# Density of PbS (rock salt) as a function of strain along [001] under uniaxial stress

The objective is a density of 7.435 g/cm³ for PbS (rock salt), to within 0.007 g/cm³, by adjusting the strain along [001] under uniaxial stress. Each run is an r2SCAN calculation in GPAW 26.7.0. Calculations are available only at the following settings: 0, +0.8, +1.6 and +2.4 %.

A first calculation at 0 % yields 7.479 g/cm³. At this stage the result is too high. It is known that stretching a crystal usually lowers its density. The search therefore moves to +0.8 %, where the value is 7.432 g/cm³. The result agrees with the target of 7.435 g/cm³ within the tolerance, so no further runs are needed.